The question is at which share of Te replaced by Se the lattice parameter a of HgTe (zinc blende) reaches 6.228 Å, within 0.020 Å. I answered it with LDA calculations in CP2K. Runs are possible only at 0, 25, 50, 75 and 100 %.

The first setting is 0 %. The result is 6.476 Å. With the first run at the limit of the range giving a value that was too high, every remaining setting lies on one side of it. Next in line was 50 %, which gave 6.281 Å. Drawing a straight line through the last two results puts the target near 64 %. I ran the nearest setting, 75 %, and got 6.183 Å. The search ends without a setting inside the tolerance. 50 % and 75 % are neighbours, and 6.228 Å falls between their results, yet both miss it. 75 % comes closest with 6.183 Å. Interpolating linearly between the two gives about 64 % for 6.228 Å.